**The band gap of crystals that contain germanium and the search for a set value**

We have 9 crystals that contain germanium. We want one whose band gap is 0.96 eV, give or take 0.07 eV. The band gap comes from PBEsol calculations in FLEUR MaX-R8.1, one crystal after another. The crystal structures were relaxed beforehand with LDA. The mean atomic mass is already known for each candidate. The table lists it.

| candidate | structure | mean atomic mass (u) |
|---|---|---|
| MgGeO3 | R-3 | 29.0 |
| GeSn6C5 | P3m1 | 70.4 |
| NiPdGe2 | Pmn2_1 | 77.6 |
| SiGe2 | I4/mmm | 57.8 |
| Zr2GeO6 | Immm | 39.0 |
| SiGe | R-3m | 50.4 |
| Si2GeSnC2 | P3m1 | 45.3 |
| ScTaGe2O6 | Fm-3m | 46.7 |
| ZrGe5N8 | R-3m | 40.5 |

In crystals that contain germanium, mean atomic mass and band gap mostly move in opposite directions: a higher mean atomic mass goes with a smaller band gap. Earlier results show this, and we use it here.

The first candidate is SiGe. Its band gap comes out at 0.33 eV. The result is below the target. Next: a crystal with a lower mean atomic mass, namely ZrGe5N8 (40.5 u). Result: 0.99 eV. So this is the crystal we were looking for.